## Search over biaxial strain in its plane for a target mean nearest-neighbour distance of NbPtS4 (single layer)

Calculations with PBE in Quantum ESPRESSO 7.5 were used to find the biaxial strain in its plane giving NbPtS4 (single layer) a mean nearest-neighbour distance of 2.440 Å, within 0.001 Å. Only the settings 0, +1.2, +2.4 and +4.8 % were available for the runs.

The search began at 0 %, which gave 2.435 Å.

The value so far was too low. Since stretching a crystal usually moves its atoms apart, the next run used +1.2 %, which gave 2.440 Å.

With this the target was reached within the tolerance. The search took two runs in total.